A target minimum direct gap sought within crystals that contain silicon

The question addressed here is which of 10 crystals that contain silicon reaches a minimum direct gap of 3.4 eV, with a tolerance of 0.1 eV. It is answered by calculating the minimum direct gap with vdW-DF-C09 in SIESTA, candidate by candidate. Relaxation of the crystal structures had been carried out beforehand with PBEsol. The mean atomic mass of each candidate is already known and is listed below.

| candidate | structure | mean atomic mass (u) |
|---|---|---|
| Si5GeN8 | Pm | 23.2 |
| Si14GeSn | P-42m | 36.5 |
| RuSi | P2_13 | 64.6 |
| SiGe2SnO8 | P-1 | 35.0 |
| HfSi5N8 | I-4 | 30.8 |
| Si5GeN8 | I-4 | 23.2 |
| ZrSi5N8 | Pm | 24.6 |
| SiGeO4 | P-42_1m | 27.5 |
| Si2GeN4 | P2_1/m | 26.4 |
| Si2Ge3 | R3m | 54.8 |

Earlier results for crystals that contain silicon show that those with a higher mean atomic mass mostly have a smaller minimum direct gap. This trend guides the choice of the next candidate.

The first candidate is RuSi, whose minimum direct gap comes out as 0.3 eV. With the value too low, Si14GeSn is chosen next for its lower mean atomic mass of 36.5 u. The calculation returns 0.2 eV. The calculation for Si14GeSn does not follow the rule of thumb, as the result moves away from the target. Other factors besides the mean atomic mass therefore play a part, and further candidates are examined. With the value too low, Si5GeN8 (Pm) is chosen next for its lower mean atomic mass of 23.2 u. The calculation returns 4.2 eV. A linear estimate from the two most recent results places the target near a mean atomic mass of 25.9 u. The closest remaining candidate is Si2GeN4 (26.4 u), which yields 3.8 eV. Linear estimation from the two latest results points to a mean atomic mass near 29.6 u. The remaining candidate closest to this is HfSi5N8 (30.8 u), for which the result is 3.4 eV. The deviation from the target is within the tolerance, which identifies this crystal as the one sought.